One candidate at a time, r2SCAN calculations in the unnamed plane-wave code give the electron–phonon coupling constant of 11 crystals that contain zirconium, until one reaches 0.35 within 0.02.

The Drude plasma energy of each candidate is known from earlier calculations:

```
candidate,structure,Drude plasma energy (eV)
ZrTaAl2,P4/mmm,5.3
ZrTiCN,R3m,6.1
ZrCu2Si2,I4/mmm,2.9
Zr3In,I4/mmm,3.7
ZrTa2MoSi2,Fmm2,3.0
ZrS,NiAs type,3.7
ZrN,rock salt,8.9
ZrTiC2,R-3m,3.5
Zr2CN,P-3m1,4.4
ZrTiIrMo,F-43m,5.0
ZrAu,P4/nmm,4.5
```

Among crystals that contain zirconium, a higher Drude plasma energy has mostly gone with a larger electron–phonon coupling constant in earlier results. The search uses this as a guide.

1. The search begins with ZrTiCN, at 0.51.
2. The value is above the target. A candidate with a lower Drude plasma energy, ZrTiIrMo at 5.0 eV, gives 0.73.
3. The result for ZrTiIrMo runs against the rule of thumb and away from the target, showing that more than the Drude plasma energy counts. The search goes on. To lower the result, ZrTa2MoSi2 is chosen for its lower Drude plasma energy of 3.0 eV. It gives 0.36.

This lies within tolerance, so this crystal is the one sought.